Calculations with PBE in VASP determine the pressure at which Na2WO4 (spinel) has a band gap of 5.126 eV, to within 0.020 eV. The available settings are limited to 0, 5, 10 and 20 GPa.

Starting at 0 GPa, the calculation gives 4.924 eV. The first run used the setting at one end of the range, and its value came out too low. That leaves only the settings on one side, so 5 GPa is tried next. It gives 5.122 eV. This meets the target of 5.126 eV within tolerance, so no further runs are needed.